### Volume per atom of VMnSi2 (P2_1) tuned by strain along [010] under uniaxial stress

Task: find the strain along [010] under uniaxial stress at which the volume per atom of VMnSi2 (P2_1) reached 11.95 Å³, within 0.01 Å³. Calculations were run with PBEsol in VASP 6.6.1. Only the settings -3.6, -2.4, -1.2 and 0 % were available for runs.

First run at -2.4 %: 11.88 Å³. Since the value was too low and stretching a crystal usually gives it more volume, the setting was moved to -1.2 %. That run gave 11.95 Å³. That met the target within the tolerance. The search was closed after two runs.